At what biaxial strain in the (001) plane does Sc8Al2GaInN12 (P-1) attain a volume per atom of 10.93 Å³, to within 0.05 Å³? Calculations with PET-OMat-S in UPET 0.3.1 are used to answer this. Calculations are available only at the following settings: -4.5, -3, -1.5 and 0 %.

At -4.5 %, the initial calculation yields 10.25 Å³. So far the value is too low. It is known that stretching a crystal usually gives it more volume. The search therefore moves to -1.5 %, and the result is 10.76 Å³. A linear estimate from the two latest runs gives approximately -0.5 %. The nearest available setting is 0 %, where the result is 11.02 Å³. Although 10.93 Å³ lies between the results for -1.5 % and 0 %, which are adjacent among the available settings, neither result falls within the tolerance. Of the two, 0 % comes closest, with 11.02 Å³. Interpolating linearly gives an estimate of about -0.5 %.